# Screening crystals of space group P-62m for a given Debye temperature

The aim is to find which of 15 crystals of space group P-62m has a Debye temperature of 469.1 K, within 10.0 K. The Debye temperature is calculated with PET-OMat-S in UPET 0.3.1, one candidate at a time. The following table summarizes the volume per atom of the candidates, as obtained in earlier calculations.

| candidate | volume per atom (Å³) |
|---|---|
| Ti3Pt3Si2Ge | 15.44 |
| Sc3Al3Ga2Ru | 17.84 |
| Lu3Sc5Se | 24.82 |
| ZrTiSi | 17.67 |
| Ti3Co3Si2Ge | 13.28 |
| VPtSi | 14.50 |
| TiNiSi | 13.17 |
| MnPdSi | 13.57 |
| Mo6Si2Ge | 14.99 |
| VNiSi | 12.27 |
| Ta3Nb2WC6 | 11.46 |
| TiTaSi | 15.81 |
| Sc5GaN6 | 13.26 |
| HfZnGa | 17.18 |
| VPdSi | 14.31 |

The choice is guided by earlier results for crystals of space group P-62m, in which a larger volume per atom was mostly accompanied by a lower Debye temperature.

The first calculation is made for Lu3Sc5Se and yields 249.2 K. The result lies below the target, so the search turns to ZrTiSi, whose volume per atom of 17.67 Å³ is smaller. Its calculated value is 466.2 K. Since this result is within the tolerance of the target value, the search among the candidates is complete.